**Search among films that contain arsenic for a set minimum direct gap**

Goal: among 10 films that contain arsenic, find one with a minimum direct gap of 0.749 eV (tolerance 0.030 eV). Each candidate is calculated separately in Quantum ESPRESSO 7.5 at the PBEsol level.

From previous calculations, the mean nearest-neighbour distance of each candidate is listed below.

```
candidate          crystal structure    film  mean nearest-neighbour distance (Å)
InAs(110)                zinc blende  10.7 Å                                 2.62
Mg2AsI(11-20)                   P3m1   8.2 Å                                 2.64
Cd2As2O7(110)                   C2/m   5.5 Å                                 1.81
AlGa3As3P(010)                    Cm   7.9 Å                                 2.39
Al3Sb2As(010)                   Imm2  12.7 Å                                 2.53
GaInSbAs(11-20)                 P3m1   4.3 Å                                 2.50
In3As2P(11-20)                  P3m1   8.5 Å                                 2.57
In5As3P2(11-20)                  R3m   6.4 Å                                 2.58
BaCa2As2(100)                 Cmc2_1   9.3 Å                                 2.90
Al6SbAs3P2(10-10)               P31m  12.0 Å                                 2.40
```

Guide for the choice: in earlier results for films that contain arsenic, a larger mean nearest-neighbour distance mostly comes with a smaller minimum direct gap. The first calculation, for BaCa2As2(100), gives 0.451 eV. The result is below target. Next comes InAs(110), whose mean nearest-neighbour distance is smaller at 2.62 Å, and it gives 0.620 eV. Linear estimate: target at a mean nearest-neighbour distance near 2.41 Å. Of the remaining candidates, Al6SbAs3P2(10-10) at 2.40 Å comes closest. Result: 1.490 eV. A straight line through the last two results puts the target at a mean nearest-neighbour distance of about 2.59 Å. Nearest among those left is In5As3P2(11-20) (2.58 Å), which gives 0.733 eV. In5As3P2(11-20) meets the target with 0.733 eV, after four runs.